For 8 crystals that contain carbon I look for an elastic constant C33 of 330.12 GPa, allowing 9.00 GPa. The elastic constant C33 is calculated in UPET 0.3.1 with PET-MAD-S 1.6, one candidate after another. I list the formation energy of each candidate as found in earlier calculations.

```
candidate   structure  formation energy (eV/atom)
Si5Ge2C3        I-4m2                       0.180
Si7SnC8          P3m1                      -0.122
ZnCdC2N4         R-3m                      -0.096
ScVC2            R-3m                      -0.644
HfSiC2          P-4m2                      -0.148
VSbC2          P6_3mc                       0.695
TaNbRuC         P-6m2                      -0.478
Si4Ge2SnC3        R3m                       0.312
```

In earlier results for crystals that contain carbon, crystals with a higher formation energy mostly had a lower elastic constant C33. I rely on this when picking the next candidate. I start with ScVC2 and obtain 481.93 GPa. To bring the value down I take ZnCdC2N4, whose formation energy of -0.096 eV/atom is higher. It yields 326.26 GPa. With this result the crystal matches the target, and I stop.